Searching among crystals of space group P4/mmm for a target formation energy

The question in this section is which of 13 crystals of space group P4/mmm has a formation energy of -2.03 eV/atom, to within 0.10 eV/atom. The formation energy was calculated one candidate at a time with PBE in VASP. The following table shows the mean nearest-neighbour distance of each candidate, which was obtained in earlier calculations.

| candidate | mean nearest-neighbour distance (Å) |
|---|---|
| CeTiSO2 | 2.229 |
| LuBi2BrO4 | 2.417 |
| Al2Fe | 2.472 |
| InAg6Sn | 2.996 |
| Ca2SnPbO6 | 2.217 |
| Zn2GaNi3 | 2.508 |
| Sr2GaAgO4 | 2.146 |
| CoNiPd2 | 2.637 |
| Mn2AlAu | 2.696 |
| Sr2TiTaO6 | 2.148 |
| Nb3Co12Mo | 2.533 |
| BaHf2SnO6 | 2.250 |
| KGdCr2O6 | 2.045 |

In earlier results for crystals of space group P4/mmm, the mean nearest-neighbour distance and the formation energy mostly rise together, with a larger mean nearest-neighbour distance going with a higher formation energy, and this guided the choice.

1. The calculation for Mn2AlAu, the first candidate, gives -0.09 eV/atom.
2. Since the result is too high, I moved to BaHf2SnO6, whose mean nearest-neighbour distance is smaller at 2.250 Å, and this gives -2.91 eV/atom.
3. Based on a straight line through the last two results, the mean nearest-neighbour distance needed is about 2.389 Å. The closest remaining candidate is LuBi2BrO4 (2.417 Å), giving -2.03 eV/atom.

This is close enough to -2.03 eV/atom to meet the tolerance, so this crystal is the one that was wanted.